The search for a given density of states near the Fermi level among crystals with the rock-salt structure that contain phosphorus

This section searches 11 crystals with the rock-salt structure that contain phosphorus for one whose density of states near the Fermi level equals 0.452 states/eV per atom, allowing a deviation of 0.020 states/eV per atom. Each candidate is calculated separately in Quantum ESPRESSO with PBEsol.

The volume per atom of each candidate is known from earlier calculations and is listed in the following table.

```
candidate  volume per atom (Å³)
GaP                        16.4
ZrP                        17.9
InP                        20.4
MoP                        14.7
AlP                        16.0
ScP                        18.1
TiP                        15.0
YP                         22.0
BP                          9.9
SnP                        21.0
NbP                        15.8
```

Among crystals with the rock-salt structure that contain phosphorus, a larger volume per atom has generally been found to accompany a lower density of states near the Fermi level in earlier results. The selection of candidates is guided accordingly.

1. Starting with TiP, the calculated density of states near the Fermi level is 0.622 states/eV per atom.
2. To lower the result, a candidate with a larger volume per atom is selected, namely GaP (16.4 Å³). It yields 0.530 states/eV per atom.
3. A linear estimate from the last two results puts the target near a volume per atom of 17.6 Å³. The closest remaining candidate is ZrP (17.9 Å³), which yields 0.457 states/eV per atom.

The deviation from the target lies within the tolerance. This crystal is accordingly the one sought, found after three runs.